# Density of states near the Fermi level across crystals of space group P-6m2: looking for a match

Goal: among 9 crystals of space group P-6m2, one with a density of states near the Fermi level of 0.61 states/eV per atom, within 0.03 states/eV per atom. I run WC in GPAW on the candidates one after the other. Geometries: relaxed earlier with r2SCAN, then kept fixed for these calculations.

The mean atomic mass is already known for every candidate and is listed below.

```
candidate  mean atomic mass (u)
Hf2NbMoN4                 75.23
In2CdSnO6                 55.68
Ba2Cu2CS                  74.30
TiTaCu2                   88.98
ZrTaCu2                   99.82
HfTaCu2                  121.63
Pt4SiGe                  146.84
Ni4SiGe                   55.91
Ga2CdSnO6                 46.66
```

I go by a trend among crystals of space group P-6m2: a higher mean atomic mass usually comes with a higher density of states near the Fermi level.

For Hf2NbMoN4, the first candidate, the result is 0.42 states/eV per atom. Too low. I moved to ZrTaCu2, whose mean atomic mass is higher (99.82 u), and got 0.63 states/eV per atom. This is within tolerance, so the search ends here after two runs.